**A target minimum direct gap among crystals with the rock-salt structure**

Among 10 crystals with the rock-salt structure, the aim is to find a crystal with a minimum direct gap of 3.9 eV, within 0.2 eV. Each candidate is calculated in turn, using LAK in VASP. For each candidate, the formation energy is known from previous calculations. The values are as follows.

```
candidate  formation energy (eV/atom)
RbI                           -1.8569
RbBr                          -2.1302
NaCl                          -2.1767
GeTe                           0.1141
SrSe                          -2.3069
KF                            -3.0312
InN                            0.0358
RbCl                          -2.3022
LiCl                          -2.1469
LaN                           -1.5397
```

For crystals with the rock-salt structure, a higher formation energy has mostly been found together with a smaller minimum direct gap in earlier results. The search uses this to decide which candidate to calculate next.

For LaN, the first crystal calculated, the minimum direct gap is 0.5 eV. The result falls short of the target, so the search moves to KF, whose formation energy of -3.0312 eV/atom is lower. It gives 6.7 eV. A linear estimate based on the last two results points to a formation energy of about -2.3576 eV/atom, so SrSe, whose formation energy of -2.3069 eV/atom is nearest among those left, is calculated next. It gives 3.4 eV. After three runs, the workflow stops without a crystal that meets the target of 3.9 eV. The results and the search rule both point to a formation energy between -3.0312 eV/atom and -2.3069 eV/atom, but no candidate left untried lies there. Of the crystals computed, SrSe came nearest, with 3.4 eV.